A screen of crystals that contain zirconium by formation energy

We look for a crystal with a formation energy of -1.736 eV/atom, allowing 0.100 eV/atom, among 11 crystals that contain zirconium. One candidate at a time is calculated with PBE in VASP.

Values of the mean nearest-neighbour distance for all candidates, known from earlier calculations, are given here.

```
candidate            mean nearest-neighbour distance (Å)
ZrInFeAu (P4mm)                                    2.817
ZrTiCrN3 (Imm2)                                    2.113
ZrCdO3 (R32)                                       2.141
Zr3HfN4 (Pm-3m)                                    2.291
ZrTaSi2 (Pmm2)                                     2.670
Ba2SrZrTi2O9 (Cmmm)                                2.161
ZrTi2GeO8 (Imm2)                                   1.949
BaCaZrTiO6 (F-43m)                                 2.168
Zr3Ti4N7 (R3m)                                     2.189
Zr6CN3 (R3)                                        2.275
ZrHf3Se8 (Immm)                                    2.632
```

For crystals that contain zirconium, previous results suggest a simple guide: where the mean nearest-neighbour distance is larger, the formation energy is mostly higher as well. The candidates are picked with this in mind.

The search starts with BaCaZrTiO6, which gives -3.163 eV/atom. Since the result lies below the target, we turn to a crystal with a larger mean nearest-neighbour distance. This is ZrTaSi2, at 2.670 Å, and it gives -0.361 eV/atom. Because this is too high, we try Zr3HfN4, which has a smaller mean nearest-neighbour distance (2.291 Å), and obtain -1.756 eV/atom. This is close enough to -1.736 eV/atom, so this crystal is the answer to the search.